We look for the biaxial strain in the (110) plane that brings the mean nearest-neighbour distance of BaZrO3 (cubic perovskite) to 2.2592 Å, within 0.0030 Å, calculating each setting with PBEsol in Quantum ESPRESSO. The settings available for the runs are -1, 0, +1 and +2 %, and no others.

First setting: 0 %. Result: 2.2658 Å. The value so far is too high. Since stretching a crystal usually moves its atoms apart, we move to -1 %, which gives 2.2503 Å. No setting meets the tolerance. The target 2.2592 Å falls between -1 % and 0 %, two neighbouring settings, and the closer of the two is 0 % at 2.2658 Å. Interpolating linearly between them gives about -0.4 %.